**Searching crystals that contain phosphorus for a target density**

16 crystals that contain phosphorus are candidates. Target density: 5.718 g/cm³, within 0.100 g/cm³. Each is calculated in turn with PBE in VASP. The candidates, with mean atomic mass as already known:

| candidate | mean atomic mass (u) |
|---|---|
| Al5SbAs3P (R3m) | 51.24 |
| Ga6As3P2N (P31m) | 59.92 |
| Sb4P3Cl3 (Cm) | 68.63 |
| Al2In2SbAs2P (Pm) | 73.27 |
| InP (Immm) | 72.90 |
| In3SbP2 (Cc) | 88.03 |
| Ga2BSbP2 (P3m1) | 55.66 |
| AlIn5AsPN4 (Cm) | 63.58 |
| B6SbP2N3 (P31m) | 24.22 |
| Li5VP2O9 (I4/mcm) | 17.15 |
| GaAlP2 (Pmc2_1) | 39.66 |
| GaMo6P (Pm-3) | 84.55 |
| MgVAsP (P-6m2) | 45.29 |
| GaInSn4P2 (P-6m2) | 90.17 |
| Al3As2P (C222_1) | 43.63 |
| CsSbP2 (Fd-3m) | 79.15 |

Among crystals that contain phosphorus, a higher mean atomic mass has mostly gone with a higher density in earlier results. The choice follows this. First candidate: Ga2BSbP2, density 4.531 g/cm³. The result is too low, so InP follows, its mean atomic mass higher at 72.90 u. Result 5.695 g/cm³. That meets the target. The search ends with this crystal after two runs.